Al2RhRu (P4/mmm): finding the strain along [110] under uniaxial stress that gives the wanted transverse strain

The question is at what strain along [110] under uniaxial stress the transverse strain of Al2RhRu (P4/mmm) reaches 0.269 %, to within 0.050 %. It is answered by calculations with PBE in the unnamed plane-wave code. Only -2, -1, +1 and +2 % are on offer as run settings.

At -2 % the calculation returns 0.544 %. Because a crystal that is stretched in one direction usually shrinks across it, and the current value is too high, +1 % is the setting to try next. It gives -0.247 %.

Drawing a straight line through the last two points puts the target near -1.0 %. We run the nearest available setting, -1 %, and get 0.264 %. That is near enough to 0.269 %. Search finished after three runs.